We looked for the biaxial strain in the (001) plane at which the in-plane stress of RuO2 (rutile) comes to 4.08 GPa, allowing a tolerance of 1.00 GPa. Each run used PBEsol in VASP 6.6.1. Calculations are available only at the following settings: -2.4, -1.2, +1.2 and +2.4 %.

The first run, at -2.4 %, gives -11.27 GPa. The value so far is too low. Since more stretching needs more tensile stress, the next setting to try is -1.2 %, which gives -5.30 GPa. A straight-line estimate through the last two runs lands at about +0.7 %. Since +1.2 % is the nearest available setting, that was run next, giving 4.74 GPa. This is within the tolerance of the target, so the search stops here after three runs.